Goal: among 10 crystals of space group R3m, one with a mean nearest-neighbour distance of 2.120 Å, within 0.030 Å. Candidates run one by one with r2SCAN in the unnamed plane-wave code. Mean atomic mass is known for all candidates and listed here:

| candidate | mean atomic mass (u) |
|---|---|
| TiVC | 36.94 |
| BaNb3O6 | 51.20 |
| CuAg3SO | 72.54 |
| GaBAs2 | 57.59 |
| Zr2Si3Sn2C3 | 54.02 |
| CdHgTeSe | 129.89 |
| Cd5Te2Se2S | 100.73 |
| Bi5Sb3 | 176.27 |
| Si3Ge4C | 48.35 |
| CsClO3 | 43.27 |

The choice is guided by earlier results for crystals of space group R3m: where the mean atomic mass is higher, the mean nearest-neighbour distance is mostly larger. Start with GaBAs2. Its mean nearest-neighbour distance is 2.178 Å. To bring the result down, BaNb3O6 was tried, having a lower mean atomic mass of 51.20 u. It gives 2.128 Å. This is the crystal sought, found after two runs.